The aim is to find the biaxial strain in the plane normal to [001] at which the pressure of NaF (rock salt) equals -1.0 GPa, within a tolerance of 0.1 GPa. The calculations use PBEsol in the unnamed plane-wave code. The set of settings at which calculations were possible is limited to -2.5, -1, -0.5, +1, +1.5, +2.5 and +3 %.

The search begins at +1 %, where the value obtained is -0.7 GPa.

At this stage the result is too high. It is known that stretching a crystal lowers the pressure in it, and the search therefore moves to +3 %. This setting gives -1.8 GPa.

A straight line through the last two results reaches the target at about +1.55 %. The nearest available setting is +1.5 %, which gives -1.0 GPa.

With -1.0 GPa at +1.5 %, the target of -1.0 GPa is reached within the tolerance after three runs in total.